Which of 12 films that contain silicon has an ionisation energy of 3.00 eV within 0.10 eV? To answer this, candidates were calculated one after another using PBEsol as implemented in GPAW 26.7.0.

The table below gives the mean nearest-neighbour distance of each candidate, taken from earlier calculations.

| candidate | crystal structure | film | mean nearest-neighbour distance (Å) |
|---|---|---|---|
| SiSnC2(11-20) | R3m | 8.3 Å | 1.915 |
| Lu2Si2O7(110) | C2/m | 5.3 Å | 1.734 |
| Si4Br(0001) | – | 13 Å, H-capped, Br at the surface | 2.301 |
| SiGeN2O(100) | P2_1 | 19.2 Å | 1.700 |
| Si2CN4(100) | Aea2 | 8.3 Å | 1.481 |
| LiYSi(10-10) | P-62m | 6.0 Å | 2.704 |
| HfSiO4(110) | I4_1/amd | 9.3 Å | 1.726 |
| SiGeO4(010) | Cmmm | 9.2 Å | 1.808 |
| Si3Ge2C3(110) | Fmm2 | 9.5 Å | 1.948 |
| TiSiC2(11-20) | P6_3mc | 8.1 Å | 1.883 |
| Si2GeC(11-20) | P3m1 | 3.5 Å | 1.922 |
| ZnSiO3(11-20) | R3m | 11.0 Å | 1.758 |

The choice of the next candidate draws on earlier results for films that contain silicon, in which a larger mean nearest-neighbour distance was mostly accompanied by a lower ionisation energy.

We began with SiGeO4(010), obtaining an ionisation energy of 7.56 eV.

This is too high, so a crystal with a larger mean nearest-neighbour distance was chosen next: LiYSi(10-10), with a mean nearest-neighbour distance of 2.704 Å. It gives 3.07 eV.

This crystal is therefore the one sought, and the search ends here.